This search looks for the share of Mg replaced by Zn that gives MgO (Pm-3n) a density of 3.8 g/cm³ ± 0.1 g/cm³. The runs are made with MACE-MPA-0+D3(BJ) in MACE. Runs are possible only at 0, 16.7, 66.7, 83.3 and 100 %.

A first calculation at 16.7 % yields 2.7 g/cm³.

This is below the target. To learn which way to go, a second run is made at 66.7 %. It gives 3.8 g/cm³. This is within the tolerance. The search ends.